### Finding the biaxial strain in the (0001) plane that gives a target Fermi velocity for ZrNbN2 (P-6m2)

Target: Fermi velocity of ZrNbN2 (P-6m2) equal to 4.37 ×10⁵ m/s within 0.02 ×10⁵ m/s, varying biaxial strain in the (0001) plane. Method WC+SOC, code GPAW 26.7.0. Structures were not relaxed at this level but taken from a PBEsol relaxation. The setting can only take the values -1, -0.5, 0, +0.5 and +1 %.

The initial calculation at 0 % gives 4.29 ×10⁵ m/s.

Too low. With a single point the direction is unknown, so a second run at +0.5 %: 4.21 ×10⁵ m/s.

The last two runs, joined by a straight line, reach the target at roughly -0.50 %. At -0.5 %, the nearest possible setting, the result is 4.37 ×10⁵ m/s.

This meets the target within the tolerance. Total: three runs.